The density of crystals that contain oxygen and a search for a target value

Using ABINIT 10.8.3 with LDA, the density is calculated for one candidate at a time, to find which of 9 crystals that contain oxygen has a value of 3.0 g/cm³, within 0.3 g/cm³.

The mean atomic mass of each candidate is already known and is listed in the table below.

| candidate | structure | mean atomic mass (u) |
|---|---|---|
| SnO2 | R-3m | 50.24 |
| NaTiO2 | R-3m | 25.71 |
| Ca3PbO | Pm-3m | 68.69 |
| HfO2 | fluorite | 70.16 |
| CuO | P4_2/mmc | 39.77 |
| In2O3 | R-3c | 55.53 |
| LiO | P4/mmm | 11.47 |
| HfO2 | P2_1/c | 70.16 |
| Al2O3 | R-3 | 20.39 |

Among crystals that contain oxygen, a higher mean atomic mass has mostly been found together with a higher density in earlier results, so this helped decide which candidate to try next.

Starting with Al2O3, the density comes out as 3.9 g/cm³. The result lies above the target, so LiO is tried next, as its mean atomic mass is lower (11.47 u). It gives 2.8 g/cm³. The result is within the tolerance, which means this crystal is the answer, found after two runs.